**Finding the biaxial strain in the (001) plane at which CsCaI2Br (Pmmm) reaches a target band gap**

The band gap of CsCaI2Br (Pmmm) should come to 4.705 eV, within 0.010 eV. Calculations in GPAW 26.7.0 with HSE06@PBE show at which biaxial strain in the (001) plane this happens. The geometries are those relaxed beforehand with PBEsol. Runs are possible only at -2, -1, 0, +1 and +2 %.

A run at 0 % opens the search with 4.774 eV. That is too high. One run does not show which way to go, so a second run follows at -1 %. It gives 4.843 eV.

By a straight line through the two latest runs, the target falls at about +1.0 %. The closest setting, +1 %, yields 4.707 eV. That is within the tolerance. The search ends after three runs.